The question here is which of 10 crystals that contain niobium has a band gap of 3.958 eV, within 0.200 eV. We calculate the band gap one candidate at a time with r2SCAN in GPAW 26.7.0. The geometry of each crystal comes from an earlier relaxation with PBEsol.

To guide the choice we have the mean atomic mass for all candidates, as listed here.

| candidate | structure | mean atomic mass (u) |
|---|---|---|
| NbSbO4 | Cmmm | 46.44 |
| K2TaNbO6 | P4/mmm | 44.80 |
| Nb2Si | CdI2 type | 71.30 |
| TiNbVMoSi4 | Pmm2 | 50.00 |
| ScNbGe2Te8 | Cm | 108.66 |
| NbO2 | rutile | 41.63 |
| RbNbO3 | P4mm | 45.27 |
| LiNbO3 | R3c | 29.57 |
| Nb3Al2W3 | R32 | 110.53 |
| Li2TaNbO6 | R3 | 38.37 |

For crystals that contain niobium, earlier results suggest that a higher mean atomic mass mostly goes with a smaller band gap. That tells us which candidate to try. The first candidate is NbSbO4, which gives 0.428 eV. As the result falls short of the target, LiNbO3, with a lower mean atomic mass of 29.57 u, is calculated next and gives 3.941 eV. This result is close enough to 3.958 eV, which makes it the crystal we were after.